### A crystal with the wanted maximum zone-centre phonon frequency without LO shift among crystals that contain cadmium

Using SevenNet 0.13.0 with SevenNet-l3i5, candidates among 10 crystals that contain cadmium are calculated one by one until one has a maximum zone-centre phonon frequency without LO shift of 476.2 cm⁻¹, within 10.0 cm⁻¹. Listed here: bulk modulus for every candidate, taken from earlier calculations.

```
candidate,structure,bulk modulus (GPa)
Mg2Cd2TeS3,Pmmm,64.72
Cd2AuPtPb2,F222,52.26
Sr2Cd5Co5,P-6m2,56.92
Zn2CdHg3S6,P3m1,54.60
Zn2CdSnO4,P1,89.46
BeCd2Se2S,I-4m2,55.14
MgZn3Cd2O6,R3,109.61
MgCd2Hg3S6,P3m1,50.05
AlGaCdTe4,I-4,24.21
CaZnCd2O4,P3m1,93.73
```

Guide for the choice: in earlier results for crystals that contain cadmium, bulk modulus and maximum zone-centre phonon frequency without LO shift mostly rise together.

For Mg2Cd2TeS3, taken first, the maximum zone-centre phonon frequency without LO shift is 246.7 cm⁻¹.

The result is below target. Next comes MgZn3Cd2O6, whose bulk modulus is higher at 109.61 GPa, and it gives 542.9 cm⁻¹.

On a linear estimate, the required bulk modulus is about 99.50 GPa. The nearest remaining crystal, CaZnCd2O4 with 93.73 GPa, gives 501.3 cm⁻¹.

Linear estimate: target at a bulk modulus near 84.15 GPa. Of the remaining candidates, Zn2CdSnO4 at 89.46 GPa comes closest. Result: 473.0 cm⁻¹.

Match found. The search ends with this crystal.